There are 11 crystals of space group Imma that contain oxygen. We need one with a formation energy of −2.029 eV/atom within 0.070 eV/atom. Each candidate is run separately with LDA in SIESTA.

Earlier calculations give the mean nearest-neighbour distance of each candidate:

<table>
<tr><th>candidate</th><th>mean nearest-neighbour distance (Å)</th></tr>
<tr><td>MgZnSnO4</td><td>2.005</td></tr>
<tr><td>BaPbO3</td><td>2.269</td></tr>
<tr><td>ZnCdGeO4</td><td>1.964</td></tr>
<tr><td>SrSnO3</td><td>2.138</td></tr>
<tr><td>PdPbO2</td><td>2.092</td></tr>
<tr><td>MgAl2O4</td><td>1.831</td></tr>
<tr><td>ZnCdSiO4</td><td>1.878</td></tr>
<tr><td>SnPb3O4</td><td>2.261</td></tr>
<tr><td>BiSbBr2O2</td><td>2.536</td></tr>
<tr><td>AlInCdO4</td><td>1.991</td></tr>
<tr><td>MgAlGaO4</td><td>1.928</td></tr>
</table>

For crystals of space group Imma that contain oxygen, earlier results show a trend: those with a larger mean nearest-neighbour distance mostly have a higher formation energy. The search uses this. The first run is on BiSbBr2O2. It gives −1.463 eV/atom. Above target. Next candidate: BaPbO3, whose mean nearest-neighbour distance is smaller at 2.269 Å. Result: −2.061 eV/atom. This is the crystal in question, and the search is done.